This search asks which of 13 crystals that contain germanium reaches a mean nearest-neighbour distance of 1.753 Å, with a tolerance of 0.020 Å. The calculations use PBEsol in CP2K 2026.2 and treat the candidates one by one. For each candidate the mean atomic mass is known in advance, as the following table shows.

\begin{tabular}{lrr}
\hline
candidate & structure & mean atomic mass (u) \\
\hline
ZrMoSi3Ge & Amm2 & 57.3 \\
LuCo6Ge6 & P6/mmm & 74.2 \\
SiGe & P6\_3/mmc & 50.4 \\
KGeAsO & R3m & 50.7 \\
SiGe7 & P3m1 & 67.1 \\
Ti3SiGe2 & P6\_3/mmc & 52.8 \\
Zr2HfGeO8 & I-4 & 46.8 \\
Si7Ge3Sn2 & P3m1 & 54.3 \\
Co6Pd2Si7Ge & Pm & 52.2 \\
Si4GeSn3 & Cm & 67.6 \\
TiGeO4 & R-3m & 30.7 \\
SiGe3 & Cm & 61.5 \\
Si6GeSn & Amm2 & 45.0 \\
\hline
\end{tabular}

Earlier results for crystals that contain germanium show that those with a higher mean atomic mass mostly have a larger mean nearest-neighbour distance as well, and we can use this to guide our choice. To get started, we calculate KGeAsO and obtain 2.118 Å. The result is too high. Following our rule, we turn to Si6GeSn, which has a lower mean atomic mass of 45.0 u, and obtain 2.416 Å. Contrary to the rule, Si6GeSn takes us further from the target. Clearly the mean atomic mass alone does not decide the outcome, so we carry on. To bring the value down toward the target, we pick a crystal with a lower mean atomic mass, namely TiGeO4 with 30.7 u. It yields 1.760 Å. This crystal therefore meets the target of 1.753 Å within the tolerance, and the search stops after three runs.